Using MACE 0.3.16 at the MACE-MPA-0 level, I search for the pressure that brings the mean nearest-neighbour distance of VC (rock salt) to 2.0673 Å, with a tolerance of 0.0010 Å. The settings available to me were 0, 3, 6 and 12 GPa, and I have no results in between.

The initial run at 3 GPa gives a value of 2.0730 Å. At this point my result was too high. It is known that pressure usually brings the atoms closer together, so the next setting I chose was 6 GPa, and it yielded 2.0675 Å. The run at 6 GPa gives 2.0675 Å and thus meets the target. In total, I needed two runs.